Calculations with PBEsol in FLEUR MaX-R8.1 are used to track down the pressure at which the minimum direct gap of MgPbTeSe (P3m1) comes to 0.91 eV, allowing a margin of 0.02 eV. Because runs can only be performed at 0, 1.5, 3 and 4.5 GPa, the question comes down to choosing among these settings.

A first calculation at 0 GPa yields 1.37 eV. The search began at the edge of the range, where the result turned out too high. That narrowed the options to settings on one side only, and the following run, with 1.5 GPa, gives 1.19 eV.

Fitting a straight line to the last two points puts the target near 3.8 GPa. At 4.5 GPa, the nearest setting available, the result is 0.90 eV. The result sits close enough to the target to count as a hit, and the search finishes after three runs.